The task is to find the biaxial strain in the (001) plane at which NiF2 (P4_2/mnm) has a mean nearest-neighbour distance of 2.0093 Å, to within 0.0010 Å. The calculations use r2SCAN in GPAW. Only the following settings are available for runs: -1.6, -0.8, 0, +0.8 and +1.6 %.

The run at 0 % comes first and gives 1.9983 Å. The value so far is too low. Since stretching a crystal usually moves its atoms apart, the next setting should be +0.8 %. The run at +0.8 % gives 2.0094 Å. That is within the tolerance, and the search is complete. An interpolation between the runs places the exact value of 2.0093 Å at about +0.793 %.